At what pressure does TaSbO5 (I4mm) have a density of 4.86 g/cm³, within 0.01 g/cm³? PBE runs in VASP are used to find out. Runs are possible only at 0, 1.5, 3 and 4.5 GPa.

A first calculation at 0 GPa returns 4.79 g/cm³.

Because pressure raises the density, a value that is too low calls for a move toward 3 GPa. There the result is 4.92 g/cm³.

Drawing a straight line through the last two results puts the target at about 1.6 GPa. The run at 1.5 GPa, the nearest setting, gives 4.86 g/cm³.

Close enough to 4.86 g/cm³. The search stops after three runs.